For PbI2 (CdI2 type), the goal is an effective hole mass of 0.66 mₑ within 0.01 mₑ, and the biaxial strain in the (0001) plane that gives it is sought through MS2 calculations in GPAW. Relaxation of the crystal structures had been done beforehand with PBE+D3(BJ). Only the settings -3.6, -2.4, -1.2 and 0 % were available for the runs.

At −2.4 %, the first run yields 0.63 mₑ. A second run at 0 % is needed, because the value is too low and one point alone does not show the direction. It gives 0.69 mₑ.

A straight line through the last two runs reaches the target at about −1.2 %. The nearest available setting is −1.2 %, which gives 0.66 mₑ. With this value inside the tolerance, the search stops after three runs.